We seek the biaxial strain in the (001) plane for which the calculated in-plane stress of Na3AsSe3 (P2_13) equals 0.71 GPa within 0.09 GPa. All runs use PBEsol in VASP. The admissible settings are -2.4, -1.2, +1.2 and +2.4 %, and no values between them are computed.

The search starts at +1.2 %. The result there is 0.39 GPa. So far the value is too low. It is known that more stretching needs more tensile stress. The search therefore moves to +2.4 %, with the result 0.72 GPa. The result lies within the tolerance of the target value, and the search stops after two runs. By interpolation, 0.71 GPa itself corresponds to about +2.36 %.